# Finding the thickness of a film with (001) faces that gives TiCu4S4 (I-42m) a set band gap

At which thickness of a film with (001) faces would the band gap of TiCu4S4 (I-42m) come to 0.976 eV, within 0.002 eV? We answered this with PBE runs in GPAW. Runs were possible only at 5.3, 10.7, 16 and 21.4 Å.

We started at 16 Å, which gave 0.971 eV.

As the value was too low and the direction unclear, we made a second run at 10.7 Å. The result was 0.909 eV.

The direction was wrong, so we turned to 21.4 Å on the opposite side. This gave 0.976 eV.

It was within the tolerance, so the search stopped there.